**Finding a crystal with a target shear modulus among crystals of three elements**

The aim is to find which of 10 crystals of three elements has a shear modulus of 10.8 GPa within 1.0 GPa. Calculations with PET-MAD-S 1.6+D3(BJ) in UPET treat the candidates one after the other.

For each candidate, the volume per atom is known from earlier calculations, as the following table shows.

\begin{tabular}{lrr}
\hline
candidate & structure & volume per atom (Å³) \\
\hline
Ga2In3Sb5 & Cm & 31.92 \\
Zn3Te2Se & I-4m2 & 26.02 \\
MgZn3I8 & P-3m1 & 32.03 \\
Sn3Se2S4 & C2/m & 24.05 \\
NaAgSe & P4/nmm & 22.79 \\
Al4AsP3 & I2\_12\_12\_1 & 20.79 \\
GaInAs2 & Amm2 & 25.13 \\
BiSbI6 & R3 & 41.55 \\
ZrSi3O8 & P2/m & 8.91 \\
GaIn3Te4 & Pm & 33.88 \\
\hline
\end{tabular}

The choice of candidates follows a trend seen in earlier results for crystals of three elements. In these, a larger volume per atom usually comes with a lower shear modulus.

For Sn3Se2S4, the first candidate, the calculation gives 20.1 GPa. The value exceeds the target. We therefore choose Zn3Te2Se, whose volume per atom is larger at 26.02 Å³, and obtain 26.6 GPa. Zn3Te2Se departs from the expected trend and moves the value away from the target. Other factors than the volume per atom play a role, and the search continues. Since the result is too high, the next candidate has a larger volume per atom. MgZn3I8 (32.03 Å³) gives 11.2 GPa. This crystal fulfils the criterion, which concludes the search.